Task: find the strain along [110] under uniaxial stress that brings the density of VAl3 (I4/mmm) to 3.76 g/cm³ (tolerance 0.01 g/cm³). Method: PBEsol, program: the unnamed code. Runs can be carried out at 0, +1.5, +3 and +4.5 % and at no other setting.

The first run, at 0 %, gives 3.80 g/cm³.

The current result is too high. It is known that stretching a crystal usually lowers its density. The search therefore moves to +1.5 %, which yields 3.76 g/cm³.

The tolerance is met, so no further run is needed.